This memo records a search for the pressure at which AlCuO2 (R-3m) has a volume per atom of 9.415 Å³, within 0.040 Å³, using rigid-ion Morse in LAMMPS. Only the settings 0, 4, 8, 12 and 16 GPa can be run.

Run 1 at 0 GPa: 9.840 Å³.

The current value is too high. Since pressure lowers the volume per atom, the next run uses 4 GPa. It gives 9.626 Å³.

From a straight line through the two latest results, the target falls at roughly 7.9 GPa. The closest available setting is 8 GPa. It yields 9.434 Å³.

This is within tolerance of the target, and the search ends.